The search covers 12 crystals of space group C2 that contain germanium and looks for a Young's modulus of 130.5 GPa within 8.0 GPa. Each candidate is calculated in turn with PET-OMAD-S in UPET.

Earlier calculations give the formation energy of each candidate:

```
candidate	formation energy (eV/atom)
Si2GeSn3N8	-0.2885
Ti2WSi3Ge3	-0.4535
Si8Ge3Sn	0.0476
SiGe4Sn	0.1378
Si11Ge	0.0023
Cd2SiGeAs2P2	-0.1094
ZrHfTi2Si4Ge4	-0.5651
Si8GeSn3	0.1065
Ta2SiGe3	-0.3629
TiTaSi3Ge	-0.5675
Ti2WSi5Ge	-0.5380
Hf2SiGe3	-0.5469
```

For crystals of space group C2 that contain germanium, the Young's modulus is mostly lower where the formation energy is higher, according to earlier results. The next candidate is chosen on this basis.

1. The search starts with SiGe4Sn, whose Young's modulus comes out as 80.8 GPa.
2. Too low. A candidate with a lower formation energy is next, Si11Ge (0.0023 eV/atom), which gives 125.4 GPa.

This crystal is the one sought, and the search ends.